### Selecting among crystals of space group Cmmm a crystal with a prescribed effective electron mass

From 11 crystals of space group Cmmm, a crystal is to be identified whose effective electron mass is 0.264 mₑ, within 0.010 mₑ. The effective electron mass is obtained one candidate at a time from PBEsol calculations in VASP 6.6.1. The table below lists the minimum direct gap of each candidate, as obtained in earlier calculations.

```
candidate    minimum direct gap (eV)
Ti3PbO8                          0.9
KLiTa2O6                         2.3
Cs2Pb2BrCl5                      1.9
La2TaAlO7                        0.7
YScInN3                          0.5
NaLiTa2O6                        2.8
ZrHf2SiO8                        2.6
K2YTe2F                          1.4
WTeO6                            1.1
ZrGe2SnO8                        1.8
TaInO4                           2.4
```

Among crystals of space group Cmmm, a larger minimum direct gap has in earlier results mostly gone with a larger effective electron mass, and the search is guided accordingly.

For ZrHf2SiO8, the first candidate, the calculation gives 0.937 mₑ.

The value is too high. Taking La2TaAlO7 next, whose minimum direct gap is 0.7 eV and thus smaller, gives 0.282 mₑ.

A straight line through the last two results puts the target at a minimum direct gap of about 0.6 eV. Of the crystals left, YScInN3 comes nearest, with 0.5 eV. It gives 0.261 mₑ.

This crystal is therefore the one sought, and the search ends.